Candidates: 14 crystals that contain oxygen. Target density: 4.09 g/cm³, within 0.30 g/cm³. Method: r2SCAN in VASP, one candidate at a time.

Each candidate's mean atomic mass is listed below. No calculation is needed for it.

```
candidate   structure  mean atomic mass (u)
Sc2TiBiO6          R3                 44.28
GeO2           I4/mmm                 34.88
CrHO2            Cmcm                 21.25
Sr2TiTaO6      P4/mmm                 50.01
Zn4CdO5           R3m                 45.39
VInO3             R3c                 42.75
Cr4CdCoO8       F-43m                 36.24
Au2PbO4        I4_1/a                 95.02
Ti3NbO8          C2/m                 30.37
BaSnO3           I4/m                 60.81
ZrHfNb2O8        C222                 48.63
MgCd5O6          P31m                 56.86
LuTaO4          P-4m2                 69.99
ScAlSnPbO6         R3                 49.38
```

Earlier results for crystals that contain oxygen show a trend. Those with a higher mean atomic mass mostly have a higher density. This guides the choice. ScAlSnPbO6 is calculated first. It gives 6.80 g/cm³. That is too high. The next candidate has a lower mean atomic mass: CrHO2, at 21.25 u. It gives 4.19 g/cm³. This is the crystal sought. The search ends after two runs.